### Tuning the density of BaSrTi2O6 (P4/mmm): a search over pressure

At which pressure does the density of BaSrTi2O6 (P4/mmm) come to 5.635 g/cm³, within 0.009 g/cm³? Calculations with rev-vdW-DF2, run in VASP 6.6.1, are used to find out. Calculations are available only at 0, 1.5, 3 and 6 GPa.

At 6 GPa, the first calculation gives 5.728 g/cm³. At this stage the result is too high. It is known that pressure raises the density, so the search moved to 1.5 GPa, which gave 5.596 g/cm³. The last two runs, joined by a straight line, reach the target at approximately 2.8 GPa. The next run is therefore at 3 GPa, which gives 5.641 g/cm³. The result is within the tolerance, and no further runs are needed.